Biaxial strain in the (001) plane needed for a target Fermi velocity in InSb (rock salt)

Target: a Fermi velocity of 10.297 ×10⁵ m/s for InSb (rock salt), within 0.010 ×10⁵ m/s. Setting varied: biaxial strain in the (001) plane. Method: LDA in CP2K. The data set covers 0, +0.5, +1 and +1.5 % and no other settings.

Run 1 is at 0 %. The result is 10.429 ×10⁵ m/s. At the end setting of the first run, the value was too high. So the search can only move one way. +0.5 % comes next, with a result of 10.362 ×10⁵ m/s. A straight line through the last two runs reaches the target at about +0.99 %. The nearest available setting is +1 %. It gives 10.290 ×10⁵ m/s. This is close enough to 10.297 ×10⁵ m/s. The search is complete.